Identifying, among crystals that contain oxygen, a crystal with a specified band gap

Which of 8 crystals that contain oxygen has a band gap of 2.4 eV, to within 0.1 eV? To answer this, the band gap is calculated with HSE06 in Quantum ESPRESSO 7.5 for one candidate at a time. The structures used here are those obtained from a previous relaxation with LDA. Each candidate is listed below with its mean atomic mass, which does not need to be calculated.

| candidate | structure | mean atomic mass (u) |
|---|---|---|
| SiO2 | Fd-3m | 20.03 |
| BaNaZrNbO6 | F-43m | 44.04 |
| ZrTiO4 | I-4m2 | 33.85 |
| TiO2 | Fd-3m | 26.62 |
| Ca2ScTaO6 | P4/mmm | 40.21 |
| ZrTiO4 | P-4m2 | 33.85 |
| Ba2ScTaO6 | P4/mmm | 59.66 |
| BaNaZrTaO6 | F-43m | 52.85 |

Previous results for crystals that contain oxygen indicate that the band gap is mostly smaller where the mean atomic mass is higher. This relation informs the selection. ZrTiO4 (I-4m2) is calculated first and gives 3.8 eV. This result is too high, so a crystal with a higher mean atomic mass is taken next: BaNaZrNbO6, with a mean atomic mass of 44.04 u. It gives 3.8 eV. To lower the result, the search moves to a higher mean atomic mass, selecting Ba2ScTaO6 (59.66 u). The value obtained is 2.4 eV. Accordingly, this is the crystal that was looked for, and no further candidates need be examined.